The volume per atom of crystals that contain molybdenum: selecting a candidate with a desired value

The search covers 13 crystals that contain molybdenum, of which one with a volume per atom of 8.33 Å³, to within 0.70 Å³, is required. Each candidate is calculated individually with PBE in VASP 6.6.1.

The following table lists the candidates together with their known mean atomic mass.

```
candidate     structure  mean atomic mass (u)
Ta4Mo            P4/mmm                 163.9
NaLaMnMoO6          P-1                  40.9
MoS2               C2/m                  53.4
Os2Mo              Immm                 158.8
Zr2BeMo3          P-4m2                  79.9
SrMo2               R3m                  93.2
ZrMoSe4          P4/mmm                  83.8
MoH6               Cmmm                  14.6
Nb2MoN3           P-62m                  54.0
Cu6Mo             Pm-3m                  68.2
MoH6                 P4                  14.6
Ga2Mo       cubic Laves                  78.5
MoH2        cubic Laves                  32.7
```

Among crystals that contain molybdenum, a higher mean atomic mass has in earlier results mostly gone together with a larger volume per atom. The search draws on this tendency. Ta4Mo is calculated first and gives 31.11 Å³. Since the value exceeds the target, the next candidate should have a lower mean atomic mass. The choice falls on MoH6 (Cmmm) (14.6 u), which gives 8.96 Å³. This identifies the crystal sought, and the search concludes after two runs.